We next determine the strain along [100] under uniaxial stress that gives AlGa2In3P6 (Cm) a band gap of 1.300 eV, within 0.006 eV, through a series of r2SCAN calculations in VASP. Runs are available at -1, 0, +1 and +2 % and at no other settings.

At -1 %, the starting point, the result is 1.421 eV. Because the first run was already at a limit of the range and came out too high, the remaining choices all fall on one side. +1 % was next in line and produced 1.355 eV. The linear estimate based on the last two runs is about +2.7 %. Running at +2 %, the nearest setting on offer, gives 1.296 eV. This is within the tolerance of the target value, so the search ends here after three runs.